Which biaxial strain in the (111) plane gives GaSb (zinc blende) the wanted volume per atom

This search looks for the biaxial strain in the (111) plane at which the volume per atom of GaSb (zinc blende) comes to 27.629 Å³, within 0.080 Å³, using LDA in SIESTA. For this question, the workflow performs runs at -1.2, 0, +1.2 and +2.4 % and at no intermediate setting.

We start at +1.2 % and obtain 28.664 Å³. The current result is too high, and stretching a crystal usually gives it more volume. The next run therefore uses 0 % and yields 28.152 Å³. The last two runs, joined by a straight line, point to roughly −1.2 %. At −1.2 %, the nearest available setting, the result is 27.640 Å³. With the result inside the tolerance around the target of 27.629 Å³, the search finishes after three runs.